**On finding a specified minimum direct gap among crystals of space group P1**

The question is which of 8 crystals of space group P1 has a minimum direct gap of 3.13 eV, within 0.10 eV. The minimum direct gap is calculated for one candidate at a time with r2SCAN in GPAW. Values of the formation energy are available for every candidate from prior calculations. They are given in the table.

| candidate | formation energy (eV/atom) |
|---|---|
| Zn2Ge2SbAsP2 | -0.1950 |
| CdHg5Te6 | -0.2317 |
| Zn2Sn2SbAsP2 | -0.2151 |
| ZrZnCu2Se3S | -0.8247 |
| Zn4Si3GeN8 | -0.7776 |
| Mg3ZnSi2Ge2O12 | -2.5090 |
| Zn2Si2SbAsP2 | -0.2491 |
| Li4SiGeS6 | -1.1284 |

For crystals of space group P1, previous calculations indicate that the minimum direct gap is mostly smaller where the formation energy is higher. The candidates are selected on this basis.

1. For Zn2Ge2SbAsP2, the first candidate, the calculation gives 0.82 eV.
2. Being below the target, the result points to a crystal with a lower formation energy. For Li4SiGeS6, with -1.1284 eV/atom, the calculation gives 3.11 eV.

The crystal thus meets the target of 3.13 eV, and no further candidate is examined.